We search 11 crystals that contain arsenic for one with a minimum direct gap of 1.50 eV, within 0.04 eV, and calculate each candidate in turn with SCAN in GPAW. A relaxation with PBEsol provides the crystal structures for these calculations.

For each candidate we already know the mean atomic mass, as listed below.

| candidate | structure | mean atomic mass (u) |
|---|---|---|
| Al2SbAs | P-4m2 | 63 |
| AlGa5As6 | Cm | 69 |
| Al2Ga4As5P | P3m1 | 62 |
| Al4Sb3As | P3m1 | 69 |
| AlGaInAs3 | Imm2 | 73 |
| Ga2InAs2P | P3m1 | 73 |
| GaBAs2 | R3m | 58 |
| NaAsF6 | R-3 | 26 |
| Al2InSbAs2 | P3m1 | 73 |
| Al3Ga3As4P2 | Cm | 54 |
| TaZn2BAs4 | I-4 | 78 |

For crystals that contain arsenic, earlier results link a higher mean atomic mass to a smaller minimum direct gap in most cases, and we pick candidates accordingly. Our first calculation, for AlGaInAs3, yields 0.84 eV. The value falls short, and Al4Sb3As (mean atomic mass 69 u, which is lower) comes next, giving 0.60 eV. The result for Al4Sb3As moves away from the target, against the rule of thumb, so the mean atomic mass does not decide everything. We need a higher result, so we take Al2Ga4As5P, with a lower mean atomic mass of 62 u. The calculation gives 1.14 eV. A straight line through the last two results puts the target at a mean atomic mass of about 57 u. Of the crystals left, GaBAs2 comes nearest, with 58 u. It gives 0.51 eV. GaBAs2 moves the result away from the target, which shows the limits of the mean atomic mass as a guide. We need a higher result, so we take Al3Ga3As4P2, with a lower mean atomic mass of 54 u. The calculation gives 1.49 eV. That makes this crystal the one we want, and we stop here.